The question here is at which pressure the maximum zone-centre phonon frequency without LO shift of MoSi2 (I4/mmm) reaches 443.18 cm⁻¹, within 0.80 cm⁻¹. We answer it with r2SCAN calculations in GPAW 26.7.0. The available settings are 0, 1.5, 3 and 6 GPa, and no others can be run.

Our first run is at 0 GPa, with a result of 438.91 cm⁻¹. With the first run at one end of the range and its value too low, the remaining choices all lie on one side. Running 3 GPa gives 446.88 cm⁻¹.

A straight line through the last two runs reaches the target at about 1.6 GPa. The nearest available setting is 1.5 GPa, which gives 442.94 cm⁻¹. That lands within the tolerance, so we are done after three runs.